For La2IrSn4 (Amm2), we want the biaxial strain in the (010) plane at which its density equals 8.040 g/cm³ within 0.010 g/cm³. Runs with PBEsol in CP2K 2026.2 settle this. Only the settings 0, +1, +2 and +3 % were available for the calculations.

The first run, at 0 %, gives 8.222 g/cm³. The value so far is too high. Since stretching a crystal usually lowers its density, the next setting should lie on the side that corrects this, so we try +1 %, which gives 8.130 g/cm³.

A linear estimate from the last two runs puts the target near +2.0 %, so we run at +2 %, the closest setting available, and get 8.040 g/cm³. The result is within the tolerance, so the search is complete after three runs in total.

Below is the full list of runs from this part of the work, in chronological order.

```
strain (%)	density (g/cm³)
0	8.222
1	8.130
2	8.040
```